# GaAs (Pa-3): biaxial strain in the (111) plane required for a given in-plane stress

The aim was to find the biaxial strain in the (111) plane at which the in-plane stress of GaAs (Pa-3) reached -2.341 GPa, within 0.500 GPa. This was determined by calculations with LDA in GPAW 26.7.0. The runs were restricted to the following settings: -3, -1.5, +1.5 and +3 %.

A first calculation at +3 % yielded 4.115 GPa.

It was known that more stretching needs more tensile stress. As the value was too high, +1.5 % was chosen next, and it gave 2.183 GPa.

The straight line through the two most recent results crossed the target near -2.0 %. At -1.5 %, the nearest available setting, the result was -2.393 GPa.

The target of -2.341 GPa was thereby met within the tolerance, and the search ended after three runs.